# A target minimum direct gap among crystals of space group P3m1 that contain phosphorus

We search among 12 crystals of space group P3m1 that contain phosphorus for one with a minimum direct gap of 1.06 eV within 0.06 eV, computing one candidate at a time with r2SCAN in the unnamed plane-wave code. We take the mean nearest-neighbour distance of each candidate from earlier calculations and collect it in the table below.

| candidate | mean nearest-neighbour distance (Å) |
|---|---|
| Al2InAsP2 | 2.422 |
| Al6Sb3As2P | 2.512 |
| Al5GaAs3P3 | 2.396 |
| GaBPN | 1.778 |
| In3AsP2 | 2.571 |
| AlGaBP3 | 2.171 |
| AlIn5As2P4 | 2.436 |
| Ga3AsP2 | 2.373 |
| AlIn5As3P3 | 2.544 |
| Al4SbAs2P | 2.459 |
| Ga6As5P | 2.427 |
| Al3Sb2P | 2.530 |

Among crystals of space group P3m1 that contain phosphorus, a larger mean nearest-neighbour distance has mostly gone together with a smaller minimum direct gap in earlier results, and the search makes use of this.

1. The first candidate is AlIn5As3P3, and its minimum direct gap comes out as 0.79 eV.
2. Too low. Next comes AlIn5As2P4, with a smaller mean nearest-neighbour distance of 2.436 Å. We obtain 0.49 eV.
3. The result for AlIn5As2P4 moves away from the target, against the rule of thumb. The mean nearest-neighbour distance is not all that counts. We continue the search. Since the result is too low, we go to a smaller mean nearest-neighbour distance: Ga3AsP2, at 2.373 Å, gives 1.72 eV.
4. The last two results define a line that meets the target at a mean nearest-neighbour distance of roughly 2.407 Å. We choose Al5GaAs3P3, with 2.396 Å, and get 1.99 eV.
5. With Al5GaAs3P3 we move away from the target despite its mean nearest-neighbour distance. We keep searching. Since the result is too high, we go to a larger mean nearest-neighbour distance: Ga6As5P, at 2.427 Å, gives 1.05 eV.

This crystal matches the target of 1.06 eV, and the search stops after five runs.